At what biaxial strain in the (10-10) plane does the basal-plane lattice thermal conductivity at 300 K of AlN (wurtzite) come to 402.49 W/(m K), within 2.00 W/(m K)? Calculations with r2SCAN in VASP will settle this. We should keep in mind that runs can only be made at the following settings: -3.6, -2.4, -1.2 and 0 %.

Starting at −1.2 %, we find 382.66 W/(m K). The value is below the target. With a single point the direction is not yet known, so a second run follows at −3.6 %. It gives 408.97 W/(m K).

Since the results at −3.6 % and −1.2 % bracket the target, the next run is at −2.4 %, in between. We obtain 402.85 W/(m K). This result is within the tolerance, so the search is finished.